**The share of In replaced by Al at which In4Sb3N (P-43m) reaches a target volume per atom**

We want to find the share of In replaced by Al at which the volume per atom of In4Sb3N (P-43m) reaches 28.5 Å³, within 0.3 Å³. To answer this, we run calculations with rev-vdW-DF2 in CP2K 2026.2. For this question, the available settings are 0, 25, 50, 75 and 100 %, and we cannot compute any values in between.

The first run, at 50 %, gives 26.8 Å³. Because the result is too low and one run gives no direction, we add a run at 25 %, which yields 28.5 Å³. Since the value is within the tolerance, the search ends.